Searching crystals of three elements for a target band gap

This search goes through 10 crystals of three elements looking for a band gap of 4.0 eV, within 0.2 eV. We run WC in GPAW 26.7.0 on one candidate at a time. For the geometry, we relied on structures relaxed earlier with PBEsol.

Below is the mean atomic mass for every candidate, known before the search starts.

```
candidate         mean atomic mass (u)
AlGa5N6 (P31m)                      38
TaRhIr2 (P4/mmm)                   167
CaBe2Sb2 (P-3m1)                    60
TiSiO4 (P2)                         23
Si5GeN8 (Pm)                        23
ScInO3 (R-3)                        42
ZnGeN2 (Pna2_1)                     42
GaBN2 (R3m)                         27
YSc2N3 (Immm)                       37
SnPbTe2 (P4/nmm)                   145
```

In earlier results for crystals of three elements, those with a higher mean atomic mass have tended to show a smaller band gap, and we use that to choose the next candidate.

The first candidate is SnPbTe2, and it gives 0.2 eV. Too low. Going to a lower mean atomic mass, we tried TiSiO4 (23 u) and got 3.9 eV. That matches the target of 4.0 eV, so this crystal is our answer and the search is done.